The density of crystals that contain tungsten: a screening

This search goes through 12 crystals that contain tungsten to find a density of 5.748 g/cm³, within 0.100 g/cm³. We calculate the density with PET-OMat-S+D3(BJ) in UPET 0.3.1 for one crystal at a time. The known mean atomic mass of all candidates appears in the following table.

| candidate | structure | mean atomic mass (u) |
|---|---|---|
| W2MoS6 | Cm | 73 |
| W2Se3S | P-3m1 | 106 |
| WMoSeS3 | P3m1 | 76 |
| W2Se3S | Pmc2_1 | 106 |
| WMo3S8 | Pmm2 | 61 |
| W2TeSe3 | P2_1/m | 122 |
| W2Se3S | C2/m | 106 |
| WMoSe2S2 | P-6m2 | 84 |
| WMo3Se8 | Imm2 | 92 |
| V2WMoO10 | P-4 | 39 |
| W4Se5S3 | Cm | 102 |
| WMo4S10 | Cm | 59 |

Earlier results for crystals that contain tungsten show that those with a higher mean atomic mass mostly have a higher density, and this guides the choice of the next candidate.

The search starts with W2Se3S (P-3m1), whose density comes out as 9.103 g/cm³.

The result lies above the target. We therefore turn to WMo4S10, whose mean atomic mass of 59 u is lower, and obtain 5.620 g/cm³.

A straight line through the last two results puts the target at a mean atomic mass of about 61 u. Among the crystals left, WMo3S8 comes nearest with 61 u, and it gives 5.748 g/cm³.

That matches the target of 5.748 g/cm³, and the search stops after three runs.